### Which of the crystals that contain chromium reaches a given maximum zone-centre phonon frequency without LO shift

To find a crystal with a maximum zone-centre phonon frequency without LO shift of 310.96 cm⁻¹, within 20.00 cm⁻¹, candidates from a set of 11 crystals that contain chromium are calculated one by one. The calculations use PET-OMat-S in UPET 0.3.1.

For each candidate, the mean nearest-neighbour distance is already known from previous calculations. These values are listed below.

| candidate | mean nearest-neighbour distance (Å) |
|---|---|
| NbCrSi4N6 (P-3m1) | 1.97 |
| TiCrN2 (P-3m1) | 2.08 |
| NbCrC2 (P4/mmm) | 2.17 |
| TaCrAl10 (P312) | 2.74 |
| VCr5Co4 (P4/mmm) | 2.48 |
| Cr2WB3 (Amm2) | 2.00 |
| CrMoC2S2 (P2/m) | 2.06 |
| Cr2AsP (P-6m2) | 2.45 |
| CrCuAsCl (R3m) | 2.38 |
| CrHSe2 (Cmcm) | 2.15 |
| Cr2CdS4 (spinel) | 2.44 |

Within crystals that contain chromium, previous results show an opposite trend between the two properties: as the mean nearest-neighbour distance increases, the maximum zone-centre phonon frequency without LO shift mostly decreases. The next candidate is chosen with this in mind.

First, Cr2WB3 is calculated. Its maximum zone-centre phonon frequency without LO shift is 856.30 cm⁻¹.

To bring the result down, the search picks a crystal with a larger mean nearest-neighbour distance: VCr5Co4 (2.48 Å). It gives 294.65 cm⁻¹.

This crystal meets the target of 310.96 cm⁻¹, which ends the search.